# Tuning the volume per atom of Si2GeSn3N8 (Pm) by share of Sn replaced by Hf

At what share of Sn replaced by Hf is the volume per atom of Si2GeSn3N8 (Pm) equal to 13.762 Å³, within 0.003 Å³? PBEsol calculations in GPAW 26.7.0 give the answer. Calculations can be done at 0, 33.3, 66.7 and 100 % and at no other setting.

The search starts at 100 %, with a result of 13.806 Å³.

Starting at the extreme setting left a value that is too high. Every remaining setting lies on one side. The next run uses 33.3 % and gives 13.754 Å³.

Since the target falls between 33.3 % and 100 %, a run at 66.7 % follows. It gives 13.761 Å³.

Close enough to the target. Search finished after three runs.

Interpolation puts the exact value of 13.762 Å³ at about 67.4 %.